The task is to find which of 9 crystals of space group Cm comes to an effective hole mass of 0.46 mₑ, allowing 0.04 mₑ. The candidates are calculated with PBEsol in GPAW, one at a time.

The band gap of each candidate is already known from earlier calculations and is listed in the table below.

| candidate | band gap (eV) |
|---|---|
| Mg4Zn2CdHgS8 | 1.589 |
| Nb2B2SO7 | 1.072 |
| Al3In3As4P2 | 0.879 |
| Mg3CdO4 | 1.341 |
| Al2Ga2Se5S | 0.740 |
| Al2In3SbP4 | 0.365 |
| ScSbTe2Se | 0.307 |
| Sc2GaInS6 | 1.405 |
| In6AsP5 | 0.421 |

Previous results for crystals of space group Cm indicate that the effective hole mass is mostly larger where the band gap is larger. This relation guided the search.

Nb2B2SO7 is calculated first, with a result of 1.28 mₑ. Since the result is above the target, a crystal with a smaller band gap is chosen next. This is In6AsP5, whose band gap is 0.421 eV, and it gives 0.09 mₑ. A linear estimate points to a band gap of about 0.623 eV. Among the remaining crystals, Al2Ga2Se5S is closest (0.740 eV). For it, 0.95 mₑ is found. Since no untried candidate has a band gap between 0.421 eV and 0.740 eV, which is where the results and the search rule place the wanted crystal, the search ends without a result. In6AsP5 came closest, with 0.09 mₑ.